We are looking for a crystal with an elastic constant C44 of 50.57 GPa, give or take 2.00 GPa, among 10 crystals that contain sodium. Each candidate is calculated in turn with MACE-MPA-0, using MACE. Earlier calculations give the following values of volume per atom for the candidates.

```
candidate           volume per atom (Å³)
NaLiFe2P2 (P4mm)                  15.144
NaEuGa6 (P4/mmm)                  20.555
NaAgO (R3m)                       16.067
NaTiTa2O6 (Fm-3m)                 12.675
Na2TeO3 (P-3)                     15.724
NaLu2CuO4 (I-4m2)                 12.877
NaHf2BiO6 (R3)                    13.753
NaLiMn4S8 (F-43m)                 18.355
NaLaTi2O6 (P4/mmm)                11.960
Cs2NaCrF6 (Fm-3m)                 17.666
```

Among crystals that contain sodium, a larger volume per atom has mostly gone with a lower elastic constant C44 in earlier results. The search uses this as a guide.

The calculation for NaAgO, the first candidate, gives 21.96 GPa. As the result is below the target, the next candidate should have a smaller volume per atom. NaLu2CuO4, at 12.877 Å³, comes out at 51.60 GPa. This crystal meets the target of 50.57 GPa, so no further candidates need checking.